# Identification of a crystal with a given formation energy from among crystals that contain lead

Among 11 crystals that contain lead, one is sought whose formation energy equals −2.49 eV/atom within 0.10 eV/atom. The candidates are calculated one after the other with SevenNet-l3i5 in SevenNet 0.13.0.

The mean nearest-neighbour distance of each candidate is known from earlier calculations and is listed below.

\begin{tabular}{lrr}
\hline
candidate & structure & mean nearest-neighbour distance (Å) \\
\hline
Sc2NbPbO6 & R32 & 2.03 \\
BaCa2PbO & P4/mmm & 2.76 \\
GaCu6Pb & Pmm2 & 2.57 \\
ZrSn2Pb3O9 & P4/mmm & 2.24 \\
SrPbSb4O12 & P-31m & 2.09 \\
NaAlPb & P4/nmm & 3.06 \\
CdPbO3 & R32 & 2.23 \\
ZrTiPb2O6 & Amm2 & 2.04 \\
BaSrZrPbO6 & F-43m & 2.29 \\
CdPbS2 & R3m & 2.65 \\
Si2Sn3Pb3 & P3m1 & 2.77 \\
\hline
\end{tabular}

Among crystals that contain lead, a larger mean nearest-neighbour distance has in earlier results mostly gone with a higher formation energy, and the search is guided accordingly.

For BaCa2PbO, the first candidate, the calculation gives −1.41 eV/atom.

To lower the result, the search moves to a smaller mean nearest-neighbour distance: BaSrZrPbO6, with 2.29 Å, gives −2.44 eV/atom.

This crystal therefore satisfies the condition, and the search ends after two runs.